### Finding the biaxial strain in the (0001) plane that gives AlCuTe2 (P3m1) a target density

The goal is the biaxial strain in the (0001) plane that brings the density of AlCuTe2 (P3m1) to 5.35 g/cm³, within 0.01 g/cm³. We calculate with PBEsol in GPAW. Runs exist only at the following settings: -1, -0.5, 0, +0.5 and +1 %.

At 0 %, the first calculation yields 5.31 g/cm³. So far the result is too low. Because stretching a crystal usually lowers its density, the next run uses -1 % and obtains 5.39 g/cm³. A straight line through the two latest runs hits the target at roughly -0.50 %. At -0.5 %, the nearest available setting, the result is 5.35 g/cm³. With this result inside the tolerance, the search is complete.

Here, in chronological order, are all the runs covered above.

```
strain (%),density (g/cm³)
0,5.31
-1,5.39
-0.5,5.35
```